We seek the pressure at which the lattice parameter c of FeNi (P4/mmm) reaches 3.5618 Å within 0.0050 Å, using calculations with SevenNet-l3i5 in SevenNet. Computations were restricted to 0, 5, 10 and 15 GPa.

At 0 GPa, the first run yields 3.5925 Å.

10 GPa is chosen next because the value is too high and pressure usually shortens the lattice parameters. It gives 3.5318 Å.

A linear estimate from the last two runs puts the target at about 5.1 GPa. The nearest setting available is 5 GPa, which gives 3.5644 Å.

This lies within tolerance, so the search stops after three runs.